At which pressure does the band gap of LuYSi2O7 (C2) come to 6.626 eV, within 0.007 eV? Calculations with HSE06, run in VASP 6.6.1, are used to find out. The crystal structures were relaxed beforehand with PBEsol. Calculations are available only at 0, 1.5, 3, 4.5 and 6 GPa.

Starting at 6 GPa, the result is 6.724 eV.
A value above the target from the first run, taken at an end of the range, leaves only one direction open. Next in that direction is 4.5 GPa, with a result of 6.702 eV.
On a linear estimate from the two latest runs, the target lies near -0.7 GPa. The nearest setting is 0 GPa, giving 6.608 eV.
The last two runs, joined by a straight line, reach the target at approximately 0.9 GPa. The next run is therefore at 1.5 GPa, which gives 6.643 eV.
No setting meets the tolerance. The target of 6.626 eV lies between the results for the neighbouring settings 0 GPa and 1.5 GPa, but neither is close enough. The nearer is 1.5 GPa, with 6.643 eV, and a straight line between the two results reaches the target at about 0.8 GPa.

The table below gives every run, in chronological order.

```
pressure (GPa)  band gap (eV)
6                       6.724
4.5                     6.702
0                       6.608
1.5                     6.643
```